At what biaxial strain in the (0001) plane does the band gap of Ga2O3 (R-3c) reach 2.418 eV, within 0.040 eV? We answer this with optB88-vdW calculations in VASP. The crystal structures had been relaxed beforehand with r2SCAN. We can carry out calculations at -2.4, -1.2, 0, +1.2 and +2.4 %, and at no other settings.

The first run, at 0 %, gives 2.894 eV. Too high, but a single run gives no direction, so we added a run at +2.4 %. It gives 2.440 eV. Close enough to 2.418 eV, so the search is complete.